Target: a volume per atom of 21.05 Å³ for HfCrSb2 (P-3m1), give or take 0.02 Å³. The setting to find is the biaxial strain in the (0001) plane. Calculations are done with LDA in SIESTA. The available settings are -1, 0, +1 and +2 %. There are no runs at any other setting.

At +1 %, the result is 21.27 Å³.
The value so far is too high. Since stretching a crystal usually gives it more volume, the next setting to try is 0 %, on the side that this points to. It gives 21.16 Å³.
A linear estimate from the last two runs gives about -1.0 %. The closest available setting is -1 %, and it gives 21.04 Å³.
That is within the tolerance, so the search stops here.